At which biaxial strain in the (0001) plane does the mean nearest-neighbour distance of GaInTeSe (R3m) come to 2.648 Å, within 0.001 Å? Calculations with PBE+D3(BJ) in VASP 6.6.1 answer the question. For this question, the data set offers runs at 0, +0.5, +1 and +1.5 % and nowhere else.

We start at 0 % and obtain 2.639 Å. The current value is too low, and stretching a crystal usually moves its atoms apart. The search therefore continues with +0.5 %, where it finds 2.644 Å.

A linear estimate from the last two runs puts the target near +0.90 %. We run at +1 %, the closest setting available, and obtain 2.648 Å. This lies within the tolerance, so the search stops.